# Finding a target band gap among crystals of space group C2/c that contain nitrogen

We looked for a crystal among 10 crystals of space group C2/c that contain nitrogen whose band gap is 3.24 eV, within 0.08 eV, calculating one candidate at a time using PBEsol in VASP.

The volume per atom of each candidate is known from earlier calculations and listed below.

| candidate | volume per atom (Å³) |
|---|---|
| AlGa2N3 | 9.0 |
| ZrTi2N3 | 10.2 |
| Sc3Ga2InN6 | 10.9 |
| TaNb3N4 | 10.4 |
| YIn2N3 | 13.2 |
| HfTi2CN2 | 10.3 |
| SrSe2C2N2 | 20.1 |
| ScAlInN3 | 10.8 |
| YAl2N3 | 10.6 |
| YGa2N3 | 11.3 |

Among crystals of space group C2/c that contain nitrogen, a larger volume per atom has mostly gone with a larger band gap in earlier results, and the search uses this.

Starting with YGa2N3, the calculated band gap is 1.70 eV. Since the value is too low, the next candidate should have a larger volume per atom. That is YIn2N3, at 13.2 Å³, and it yields 0.96 eV. The result for YIn2N3 moved away from the target, against the rule of thumb, so the volume per atom is not all that matters. The search continues. Since the value is too low, the next candidate should have a larger volume per atom. That is SrSe2C2N2, at 20.1 Å³, and it yields 3.19 eV. That matches the target of 3.24 eV, and the search ends with this crystal.